Target: a band gap of 3.621 eV for NaI (rock salt), within 0.008 eV. Setting varied: biaxial strain in the (001) plane. Method: PBEsol in FLEUR. Values are available at -1.2, 0, +1.2 and +2.4 %. Other settings have no entries.

We start at 0 %. This gives 3.606 eV. This is too low. One run does not show which way to go, so a second run is made at -1.2 %. It gives 3.646 eV. No setting meets the target. -1.2 % and 0 % are neighbours, and the target of 3.621 eV lies between their results. Neither result is within the tolerance. The closest is 0 %, with 3.606 eV. A straight line between the two results reaches 3.621 eV at about -0.5 %.